The volume per atom of crystals that contain gallium: a search for a target value

The question is this. Which of 12 crystals that contain gallium has a volume per atom of 23.474 Å³, within 0.600 Å³? The volume per atom is calculated for one candidate at a time, with MACE-MPA-0 in MACE.

The table gives the mean atomic mass of each candidate. These values are known in advance.

| candidate | structure | mean atomic mass (u) |
|---|---|---|
| AlGa4BN6 | P3m1 | 33.4 |
| Mg2Al3GaO8 | C2/m | 23.4 |
| Sc2Zr2GaIn | P-6m2 | 76.2 |
| Lu2AlGaS5O | Cm | 62.3 |
| MnGa | CsCl type | 62.3 |
| Ga12CoIr3 | Amm2 | 92.0 |
| AlGa2InAs4 | P-4m2 | 72.6 |
| Al6GaInN8 | C2/m | 28.7 |
| AlGa3InAs5 | C2 | 72.6 |
| AlGa4InN6 | P3m1 | 42.1 |
| BaZrGa2O6 | R32 | 46.4 |
| Ga2Ag2SeS3 | C2 | 66.3 |

The choice is guided by a trend. For crystals that contain gallium, those with a higher mean atomic mass mostly show a larger volume per atom.

1. First, Mg2Al3GaO8 is calculated. Its volume per atom is 9.827 Å³.
2. The result lies below the target. We therefore turn to a crystal with a higher mean atomic mass: AlGa2InAs4, at 72.6 u. Its value is 25.041 Å³.
3. On a linear estimate, the target corresponds to a mean atomic mass of about 67.5 u. The nearest remaining candidate is Ga2Ag2SeS3, with a mean atomic mass of 66.3 u. It yields 23.095 Å³.

With this result the target is met. The search ends here.